At which strain along [0001] under uniaxial stress does the band gap of MoSe2 (P6_3/mmc) reach 0.908 eV, within 0.008 eV? We answer this with r2SCAN+D3(BJ) calculations in VASP. Keep in mind that runs can be done at -3, -2, -1 and 0 % and nowhere in between.

A first run at 0 % gives 0.963 eV. The first result, taken at an end of the range, was too high. That leaves settings on one side only, so we go on with -1 %, which yields 0.912 eV. This meets the target of 0.908 eV: -1 % gives 0.912 eV, and the search ends after two runs.